# Search over share of K replaced by Na for a prescribed transverse speed of sound in KH (rock salt)

The aim is to find the share of K replaced by Na at which the transverse speed of sound of KH (rock salt) equals 2.7 km/s to within 0.1 km/s. Calculations were performed with r2SCAN+D3(BJ) in GPAW. Within this data set, the setting takes the values 0, 25, 50, 75 and 100 % only.

At 100 %, the first calculation yields 4.0 km/s. A value that is too high at the very end of the range leaves only the settings on one side to be tried, and the search accordingly moved to 50 %, where the result was 3.2 km/s.

The last two results, connected by a straight line, meet the target at about 19 %. At 25 %, the closest available setting, the result is 3.0 km/s. The value approached the target but did not reach it. The next run, at 0 %, yields 2.8 km/s. This is within the tolerance, and the search ends after four runs.